**Crystals that contain oxygen: screening by minimum direct gap**

This entry searches 15 crystals that contain oxygen for a minimum direct gap of 2.542 eV, allowing a deviation of 0.200 eV. Each candidate is calculated separately with G0W0@r2SCAN in VASP 6.6.1. These calculations start from structures that had been relaxed with HSE06. The mean atomic mass is already known for each candidate and is listed below:

```
candidate   structure  mean atomic mass (u)
In2O3            R-3c                 55.53
Li3TaO4         I-43m                 33.22
SnO2             Pa-3                 50.24
HfCdO3            R-3                 67.78
Ti3Pb2O8         C2/m                 52.77
HfCd4SiO8        P2/m                 56.01
BaCu2O2      I4_1/amd                 59.28
BaSrScSbO6         R3                 48.77
SrSnO3           Pnma                 50.87
Na2InH4O4F     P4/nmm                 20.65
BaHfAl2O6         R32                 46.58
Sr3MgO4         Pm-3m                 43.90
BaTiAl2O6         R32                 33.52
KNbO3            P4mm                 36.00
BaSrScNbO6         R3                 45.88
```

For crystals that contain oxygen, previous results indicate that the minimum direct gap is mostly smaller where the mean atomic mass is higher. The choice of the next candidate is based on this trend.

The first calculation concerns SnO2, and the result is 2.748 eV. As the result exceeds the target, the next candidate should have a higher mean atomic mass. SrSnO3, with 50.87 u, gives 4.020 eV. Against the expected tendency, SrSnO3 lies further from the target. Evidently the mean atomic mass does not determine the result alone. The search proceeds. A higher mean atomic mass is called for, as the last value was too high. For BaCu2O2, with a mean atomic mass of 59.28 u, the calculation gives 2.023 eV. The last two results, joined by a straight line, suggest a mean atomic mass of about 57.09 u. Among the candidates not yet calculated, HfCd4SiO8 (56.01 u) is closest. It gives 2.652 eV. This value agrees with the target of 2.542 eV within the tolerance, so this crystal is the one sought.